Locating a target effective hole mass among crystals of space group Imm2

Among 11 crystals of space group Imm2, one with an effective hole mass of 0.187 mₑ, within 0.030 mₑ, is sought. The effective hole mass is calculated for one candidate after another with r2SCAN in VASP 6.6.1.

The band gap of each candidate is known from earlier calculations and is listed below.

```
candidate,band gap (eV)
Cd5TeSe3S,0.9
Zn4CdSe4S,1.8
TiSi2GeO8,2.3
Si3Ge3N8,2.7
Y3AlInN5,1.4
Mg3Te2Se,2.8
Si7Ge3,0.7
ScAlInN3,2.4
Mg5SeS4,3.6
Al2GaSb2P,0.7
AlGa4Sb5,0.7
```

Earlier results for crystals of space group Imm2 show that a larger band gap mostly goes with a larger effective hole mass. This is used to guide the choice. As the first candidate, Si3Ge3N8 is calculated, and its effective hole mass comes out as 0.764 mₑ. This is too high, so a crystal with a smaller band gap is taken next: Y3AlInN5, with 1.4 eV. It gives 0.524 mₑ. The value lies above the target. The next candidate, Si7Ge3, has a smaller band gap (0.7 eV) and yields 0.185 mₑ. Si7Ge3 meets the target with 0.185 mₑ, after three runs.